We want the electron affinity of GeSe (single layer) at 3.08 eV, within 0.02 eV, and need the biaxial strain in its plane that gets us there. Method: HSE06@PBE, program: GPAW 26.7.0. Before these calculations, all structures had been relaxed with PBEsol. The available settings are limited to -1.5, 0, +1.5 and +3 %, and the answer must be sought among these.

At 0 % the first run comes out at 3.14 eV. Too high so far. To see which direction helps, a second run at +1.5 %: 3.26 eV. That went the wrong direction. Next is -1.5 % on the other side, which gives 3.07 eV. That matches 3.08 eV within the tolerance. Search finished. Interpolated between runs, exactly 3.08 eV would come at roughly -1.29 %.

All runs so far, in the order we ran them:

```json
[
  {"strain (%)": 0, "electron affinity (eV)": 3.14},
  {"strain (%)": 1.5, "electron affinity (eV)": 3.26},
  {"strain (%)": -1.5, "electron affinity (eV)": 3.07}
]
```